Target: a Fermi velocity of 6.951 ×10⁵ m/s (within 0.010 ×10⁵ m/s) for BaHg (CsCl type). The pressure is varied and each setting is calculated with LDA in Elk. All crystal structures are those relaxed with PBEsol before the present runs. Calculations are available only at 0, 0.5, 1 and 1.5 GPa.

First run: 1.5 GPa, giving 7.098 ×10⁵ m/s. A value above the target at the end of the range leaves only one direction open. The run with 1 GPa comes next and gives 7.026 ×10⁵ m/s. By linear estimate from the last two runs, the target lies near 0.48 GPa. The run at 0.5 GPa, the closest setting available, gives 6.949 ×10⁵ m/s. With this run the target of 6.951 ×10⁵ m/s is reached within the tolerance, after three runs in all.